**Search for the strain along [100] under uniaxial stress that gives AlGa3O6 (Cm) a target minimum direct gap**

At which strain along [100] under uniaxial stress does AlGa3O6 (Cm) have a minimum direct gap of 3.31 eV? A deviation of up to 0.01 eV is accepted. The search uses r2SCAN calculations run in VASP. The geometries come from a prior relaxation with PBEsol. Runs are possible only at the following settings: 0, +1.2, +2.4 and +3.6 %.

The first setting is 0 %. It yields 3.43 eV. Run 1 used the outermost setting. The value was above the target. Settings past this end do not exist. The search therefore continues inward with +2.4 %. This run gives 3.33 eV.

The result moved toward the target but did not reach it. So the search continues to +3.6 %. It gives 3.27 eV. The search ends without a match. The target, 3.31 eV, falls between the results for +2.4 % and +3.6 %. These two settings are adjacent. Neither lies within the tolerance. The best result is 3.33 eV, obtained with +2.4 %. Interpolating linearly gives about +2.8 %.